At which pressure does the lattice parameter c of Pd2Ge (P6_3/mmc) reach 5.6603 Å, to within 0.0100 Å? Calculations with PBE in GPAW 26.7.0 answer this. Calculations are limited to 0, 2.5, 5, 7.5 and 10 GPa.

First run at 7.5 GPa: the result is 5.5508 Å.

So far the result is too low. It is known that pressure usually shortens the lattice parameters. The search therefore moves to 5 GPa, which gives 5.5914 Å.

A straight line through the last two runs reaches the target at about 0.8 GPa. The nearest available setting, 0 GPa, gives 5.6956 Å.

On a linear estimate the target lies at about 1.7 GPa. The nearest setting that can be used is 2.5 GPa. It gives 5.6383 Å.

No available setting reaches 5.6603 Å within the tolerance. The target sits between the neighbouring settings 0 GPa and 2.5 GPa, and a straight line between their results meets it at about 1.5 GPa. The nearer of the two is 2.5 GPa, which gives 5.6383 Å.